The search covers 11 films with (110) faces that contain selenium. The goal is an ionisation energy of 4.17 eV within 0.08 eV, calculated for each candidate in turn with PBEsol in GPAW 26.7.0. The following table shows, for each candidate, the mean nearest-neighbour distance that earlier calculations report.

```
candidate	crystal structure	film	mean nearest-neighbour distance (Å)
CsKSe(110)	half-Heusler	14.2 Å	3.37
BeSe(110)	zinc blende	3.6 Å	2.13
SrSe(110)	rock salt	15.4 Å	3.04
LiGaSe2(110)	I-42d	6.2 Å	2.39
MgZnSe2(110)	I-42d	6.2 Å	2.42
GePbSeS(110)	Pmn2_1	7.6 Å	2.61
CsYHgSe3(110)	Cmcm	12.2 Å	2.79
GaInTl2Se4(110)	P2/m	6.8 Å	2.63
SnSe(110)	rock salt	4.2 Å	2.74
Zn5Se2S3(110)	–	10 Å, Se at the surface	2.30
Rb2Se3(110)	Cmc2_1	18.7 Å	2.79
```

For films with (110) faces that contain selenium, previous calculations show that mean nearest-neighbour distance and ionisation energy mostly move in opposite directions. A larger mean nearest-neighbour distance thus points to a lower ionisation energy, and we choose accordingly. First you compute LiGaSe2(110) and get 5.93 eV. Since the value exceeds the target, SrSe(110) comes next, with a larger mean nearest-neighbour distance of 3.04 Å. It gives 4.12 eV. That matches the target of 4.17 eV, and the search ends after two runs.